Finding the biaxial strain in the (001) plane that gives Ba2ZrPbO6 (I4/m) a chosen minimum direct gap

Which biaxial strain in the (001) plane gives Ba2ZrPbO6 (I4/m) a minimum direct gap of 3.844 eV? A deviation of up to 0.010 eV is accepted. The minimum direct gap is calculated with HSE06@PBE in GPAW 26.7.0. Before these calculations, each structure was relaxed with PBEsol. The choice of setting is limited to -0.8, 0, +0.8 and +1.6 %.

Start at 0 %. This gives 3.915 eV. The value is too high, and one point gives no direction. A second run at +1.6 % gives 3.763 eV. A linear estimate from the last two points gives about +0.75 %. We run the closest available setting, +0.8 %, and get 3.842 eV. That is within the tolerance, so no further run is needed. Total: three runs.